The exercise asked at which strain along [0001] under uniaxial stress the minimum direct gap of GaInSeS (P-6m2) reached 0.574 eV, within 0.010 eV. Calculations with PBE+D3(BJ) in VASP were used to answer it. The available settings were -3, -2, -1 and 0 %, and no calculations were made between or beyond them.

A first run was made at 0 %. It gave 0.651 eV. With the first run at the end of the available range and its result too high, every remaining candidate lay on one side. We took -2 % next and obtained 0.495 eV. The linear estimate from the last two runs was about -1.0 %. The closest setting available was -1 %, and it gave 0.574 eV. This fell within the tolerance, so the search was complete after three runs.